Which of 11 crystals that contain tin has an effective hole mass of 0.59 mₑ, within 0.05 mₑ? The effective hole mass is calculated with LDA in VASP 6.6.1, one candidate at a time. Before starting, look at the band gap of the candidates, which earlier calculations provide:

```
candidate    structure  band gap (eV)
HgSnS3             R-3          0.506
SiSn3C4          P-43m          1.698
ZrGe2SnO6          R3m          2.275
SiGeSn2O8         C2/m          1.688
TaSn2BiO6          R-3          1.841
MgSnO3             R-3          2.890
SiGe2SnO8         Immm          2.066
SiGe2SnO8         C2/m          2.202
PbSnS2             R3m          0.652
Na2SnBiAsS6         P3          0.830
Ge5SnN8           R-3m          1.520
```

Among crystals that contain tin, earlier results show that a larger band gap mostly goes with a larger effective hole mass. We use this to choose the next candidate.

The search begins with SiGe2SnO8 (Immm), whose effective hole mass is 1.30 mₑ.

Too high. A smaller band gap is needed, so Na2SnBiAsS6 (0.830 eV) is next, giving 0.87 mₑ.

That is too high, so the next candidate should have a smaller band gap: HgSnS3, with 0.506 eV. It gives 0.39 mₑ.

Drawing a straight line through the last two results gives a band gap of about 0.641 eV. The closest remaining candidate is PbSnS2, at 0.652 eV, which gives 0.60 mₑ.

Since the result lies within the tolerance, the search is over and this crystal is the one sought.